The question here is at which strain along [001] under uniaxial stress the minimum direct gap of Ti2SnPb3O9 (Cm) reaches 2.561 eV, within 0.008 eV. We answer it with PBEsol calculations in Quantum ESPRESSO 7.5. The available settings are limited to -4.5, -3, -1.5 and 0 %.

Starting at -4.5 %, the result is 2.478 eV. The first run already used a setting at one end of the range, and its result came out too low. That leaves only the settings on one side, so the next run uses -1.5 %, which gives 2.618 eV.

From a straight line through the previous two runs, the estimate is about -2.7 %. The next run is at -3 %, as near to it as we can get, giving 2.558 eV. This is close enough to the target, and no further runs are needed.